**Reaching a target maximum atomic spin moment in Mn3Al3IrSn (P-6m2) by adjusting the biaxial strain in the (0001) plane**

We seek the biaxial strain in the (0001) plane at which Mn3Al3IrSn (P-6m2) has a maximum atomic spin moment of 1.69 μB, to within 0.01 μB. The answer comes from LDA calculations run in VASP. The geometries used here come from an earlier relaxation with PBE. Runs can be carried out at -2.4, -1.6, -0.8 and 0 %, and at no other setting.

At 0 %, the first calculation gives 1.78 μB. The opening run, at an outermost setting, returned a value above the target. All remaining candidates lie on one side of it. The search continues with -0.8 %, which gives 1.75 μB.

Fitting a straight line through the last two runs suggests about -2.40 %. At -2.4 %, the nearest available setting, the value is 1.69 μB. This lies within the tolerance of the target, and the search ends.